Using Stillinger-Weber in LAMMPS, the biaxial strain in the (11-20) plane was adjusted from run to run to bring the mean nearest-neighbour distance of CdZnS2 (P3m1) to 2.4052 Å, within 0.0020 Å. The available settings are limited to 0, +1.5, +3 and +4.5 %.

At 0 %, the starting point, the result is 2.3904 Å.
The current value is too low, and stretching a crystal usually moves its atoms apart. The search therefore continued with +1.5 %, which produced 2.4043 Å.
The value is accepted, being within the tolerance, and the search ends.